# A screen of films with (11-20) faces for a given electron affinity

Here we have 15 films with (11-20) faces. We want one whose electron affinity is 2.2 eV, give or take 0.1 eV. The runs use PBE in Quantum ESPRESSO 7.5, one candidate at a time. The crystal structures were relaxed beforehand with PBEsol. Below is the band gap of each candidate, as found in earlier calculations.

```
candidate            crystal structure                    film  band gap (eV)
Al2SbAs(11-20)                     R3m                   8.4 Å           0.85
Mg3Zn5Sn2O10(11-20)                  –  8 Å, Sn at the surface           1.90
MgZnO2(11-20)                        –  8 Å, Zn at the surface           1.98
MgCd2O3(11-20)                    P3m1                   6.9 Å           1.13
Mg2SeS(11-20)                     R-3m                   3.8 Å           1.94
LaAlH6(11-20)                     R-3m                   6.4 Å           2.45
CsK3Tl2Br6(11-20)                    –  7 Å, Tl at the surface           3.41
Pb2TeS(11-20)                     R-3m                   4.4 Å           1.52
AlGaPN(11-20)                     P3m1                   7.0 Å           1.14
CsKBr2(11-20)                        –  7 Å, Cs at the surface           3.84
LiYS2(11-20)                      R-3m                   7.7 Å           2.22
Na4H2ICl(11-20)                      –   7 Å, I at the surface           3.32
In2SbP(11-20)                      R3m                   8.7 Å           0.94
SiGe2C(11-20)                     P3m1                   7.1 Å           0.16
MgO(11-20)                    P6_3/mmc                  10.5 Å           3.09
```

Earlier results for films with (11-20) faces show a pattern. Those with a larger band gap mostly have a smaller electron affinity. We use this to choose the next candidate. The first candidate is LiYS2(11-20). Its electron affinity comes out as 2.8 eV. The result is too high. A crystal with a larger band gap should help. We choose MgO(11-20), at 3.09 eV, and get 2.2 eV. This is the crystal we want. It took two runs to find it.